At which thickness of a hydrogen-capped film with (10-10) faces does the ionisation energy of SiC (wurtzite) come to 5.510 eV, within 0.004 eV? We answer this with HSE06@PBE calculations in GPAW 26.7.0. The crystal structures used here had been relaxed beforehand with PBE. The settings we can compute are limited to 5.4, 10.7, 16.1 and 21.4 Å.

We start at 10.7 Å, which gives 5.546 eV.

Too high so far. Since one run gives no direction, we add a run at 5.4 Å and get 5.691 eV.

The direction was wrong. A run on the other side at 16.1 Å gives 5.511 eV.

That is inside the tolerance for a target of 5.510 eV, so we stop after three runs.

Here is a summary of all the runs above, listed in the order we ran them.

| thickness (Å) | ionisation energy (eV) |
|---|---|
| 10.7 | 5.546 |
| 5.4 | 5.691 |
| 16.1 | 5.511 |